The aim is to identify which of 8 crystals of four elements has a transverse speed of sound of 1.949 km/s, to within 0.050 km/s. The transverse speed of sound is calculated with Stillinger-Weber in LAMMPS, one candidate at a time. The mean atomic mass of each candidate is already known and is listed in the following table.

| candidate | mean atomic mass (u) |
|---|---|
| Zn3Cd2Se2S3 (R3m) | 67.51 |
| Cd4Hg2TeSe5 (P3m1) | 114.44 |
| Zn3Hg3Te4Se2 (P3m1) | 122.19 |
| ZnCd3Hg4Te8 (Cm) | 139.11 |
| ZnCd2HgSe4 (P3m1) | 100.83 |
| Zn3Cd2SeS4 (Cm) | 62.82 |
| Zn2Cd2SeS3 (Fmm2) | 66.34 |
| Hg4TeSeS2 (Pm) | 134.13 |

The choice of candidates draws on earlier results for crystals of four elements, which indicate that a higher mean atomic mass mostly goes together with a lower transverse speed of sound.

The search begins with Hg4TeSeS2, for which the calculation gives 1.542 km/s.

Since the result falls short of the target, the next candidate is chosen with a lower mean atomic mass. This is Cd4Hg2TeSe5, with a mean atomic mass of 114.44 u, and its calculation yields 1.917 km/s.

As this value is within the tolerance of the target, the search is concluded, and this crystal is the one sought.